Finding the biaxial strain in the (10-10) plane that gives HfSiGe4N8 (R3m) the wanted density

We want to find the biaxial strain in the (10-10) plane at which HfSiGe4N8 (R3m) has a density of 6.90 g/cm³, give or take 0.01 g/cm³. To find it, we run SevenNet-0 in SevenNet. The set of possible runs is limited to -1.6, -0.8, 0, +0.8 and +1.6 %.

We start at 0 % and get 6.85 g/cm³. The current value is too low. It is known that stretching a crystal usually lowers its density. Following that, the next setting is -1.6 %, with a result of 6.96 g/cm³. If we draw a straight line through the last two runs, it reaches the target at about -0.73 %. The nearest setting we can use is -0.8 %, and that gives 6.90 g/cm³. This result is within the tolerance, which ends the search.